The volume per atom of Ni5Pt (Pmmm) as a function of strain along [001] under uniaxial stress, with a search for a target value

For Ni5Pt (Pmmm), I want the strain along [001] under uniaxial stress that puts the volume per atom at 11.51 Å³, within 0.01 Å³. The runs use MEAM in LAMMPS. The available settings are -3, -2, -1 and 0 %, and I have no runs between them.

I start at 0 %, which gives 11.63 Å³. Because stretching a crystal usually gives it more volume and the current value is too high, the next setting to try is -1 %. It gives 11.60 Å³.

The last step went the right way but not far enough, so I go on to -2 %. It gives 11.56 Å³. The last two runs, joined by a straight line, point to about -3.3 %. I take -3 % as the nearest setting and obtain 11.51 Å³. This result is within the tolerance, which ends the search after four runs.